A search of crystals that contain tantalum by formation energy

Which of 9 crystals that contain tantalum has a formation energy of -1.45 eV/atom, within 0.10 eV/atom? To find out, I calculated the formation energy for one candidate at a time. I used PBEsol in VASP 6.6.1. We begin with known values. The following table gives the volume per atom of each candidate from earlier calculations.

```json
[
  {"candidate": "TaNbAg2O6", "structure": "R32", "volume per atom (Å³)": 11.9},
  {"candidate": "ScTaAl2", "structure": "Pmn2_1", "volume per atom (Å³)": 18.3},
  {"candidate": "Ta2MoCN2", "structure": "P-6m2", "volume per atom (Å³)": 10.6},
  {"candidate": "TaMo2N3", "structure": "P6_3/mmc", "volume per atom (Å³)": 10.1},
  {"candidate": "Ta6InSn", "structure": "Pm-3", "volume per atom (Å³)": 18.2},
  {"candidate": "Ta3Sn", "structure": "P6_3/mmc", "volume per atom (Å³)": 18.4},
  {"candidate": "HfTiTaO6", "structure": "Imm2", "volume per atom (Å³)": 10.0},
  {"candidate": "TiTaO4", "structure": "Pmn2_1", "volume per atom (Å³)": 11.1},
  {"candidate": "TaMo3CN3", "structure": "P3m1", "volume per atom (Å³)": 12.2}
]
```

Earlier results for crystals that contain tantalum show a trend. Those with a larger volume per atom mostly have a higher formation energy. We use this to guide the choice.

The first candidate is TaMo3CN3. Its formation energy comes out as -0.28 eV/atom. The last result is above the target. So I looked for a smaller volume per atom. TaMo2N3 has a volume per atom of 10.1 Å³ and gives -0.80 eV/atom. The value lies above the target. A crystal with a smaller volume per atom is therefore next. This is HfTiTaO6, at 10.0 Å³. The result is -3.05 eV/atom. After three runs, no matching crystal was found. The search rule and the earlier results set the expected volume per atom between 10.0 Å³ and 10.1 Å³. However, no untried candidate has a volume per atom in this interval. The nearest result belongs to TaMo2N3, with a value of -0.80 eV/atom.